**Matching a target formation energy within crystals that contain hafnium**

Our aim is a crystal with a formation energy of -2.639 eV/atom, within 0.090 eV/atom, among 11 crystals that contain hafnium. We calculate candidates one after the other with PBE in VASP 6.6.1.

The candidates and their mean nearest-neighbour distances, known from earlier calculations, appear in the table.

| candidate | mean nearest-neighbour distance (Å) |
|---|---|
| HfCo2PdSi4 (Pm) | 2.3792 |
| Hf3NbO8 (Pmm2) | 2.0498 |
| Hf2Sn3O10 (Cmmm) | 2.0909 |
| HfSnO4 (C2/m) | 2.0680 |
| HfTiGe2 (Pmmn) | 2.6684 |
| ZrHfNbN3 (I4mm) | 2.2159 |
| Hf3CN2 (P-3m1) | 2.2690 |
| Hf4CN3 (C2/m) | 2.2676 |
| ZrHfSi4 (Pmma) | 2.5778 |
| HfRuSb (half-Heusler) | 2.7544 |
| ZrHfGe2 (Pmmm) | 2.7576 |

Earlier results for crystals that contain hafnium show that those with a larger mean nearest-neighbour distance mostly have a higher formation energy, and this guides the choice.

The search begins with ZrHfSi4. Its formation energy is -0.614 eV/atom. Too high. We therefore turn to Hf3NbO8, whose mean nearest-neighbour distance is smaller at 2.0498 Å, and obtain -3.203 eV/atom. By linear estimate from the last two results, the target lies near a mean nearest-neighbour distance of 2.1648 Å. The closest remaining candidate, ZrHfNbN3 at 2.2159 Å, gives -1.517 eV/atom. A linear estimate from the last two results suggests a mean nearest-neighbour distance of roughly 2.1054 Å. The closest remaining candidate is Hf2Sn3O10, with 2.0909 Å, whose calculation yielded -2.391 eV/atom. The linear estimate through the last two points is a mean nearest-neighbour distance of 2.0554 Å. The nearest candidate still open is HfSnO4, with 2.0680 Å. The result is -2.577 eV/atom. The result identifies this crystal as the one sought, which completes the search.